The aim is to find the biaxial strain in the (11-20) plane at which the density of ZrCo2Si6 (P-3m1) reaches 4.72 g/cm³, within 0.01 g/cm³. This is determined by calculations with PBEsol in SIESTA 5.4.2. Runs can be carried out at -2, -1, 0, +1 and +2 % only.

Starting at 0 %, the value obtained is 4.82 g/cm³. At this stage the result is too high. It is known that stretching a crystal usually lowers its density. The search therefore moves to +1 %, where the calculated value is 4.77 g/cm³. The straight line through the two latest results crosses the target at about +2.0 %. Accordingly, the next run is made at +2 %, the closest available setting. It gives 4.72 g/cm³. The deviation from 4.72 g/cm³ is within the tolerance. The search is therefore complete after three runs.